Searching crystals that contain tin for a target volume per atom

This section looks for a crystal among 15 crystals that contain tin whose volume per atom is 11.7 Å³, within 0.2 Å³. Candidates are calculated one after another with GFN1-xTB in tblite.

The mean atomic mass is already known for every candidate and is listed below.

```
candidate  structure  mean atomic mass (u)
Ge3Sn          P-4m2                 84.15
Si9Sn5           R3m                 60.45
Si3Sn2          C2/m                 64.33
Si5Sn           P2/m                 43.19
Si6SnPb          R3m                 61.80
SiSn2           Imm2                 88.50
SiGeSn2         C2/m                 84.53
Si3Sn13         P3m1                101.72
Si2GeSn3        P3m1                 80.82
Si3Sn         P2_1/m                 50.74
Si5Ge2Sn5       Pmm2                 73.27
Si4Sn             Cm                 46.21
Si5SnC6           R3                 27.60
Ge7Sn           P3m1                 78.39
Si3Ge12Sn         Pm                 67.16
```

The choice of candidates follows a pattern seen in earlier results for crystals that contain tin: a higher mean atomic mass mostly comes with a larger volume per atom. The first candidate is Si3Ge12Sn, and its volume per atom comes out as 24.3 Å³. Too high. The search turns to Si5SnC6, whose mean atomic mass of 27.60 u is lower, and finds 11.6 Å³. With this result, the search has found its crystal.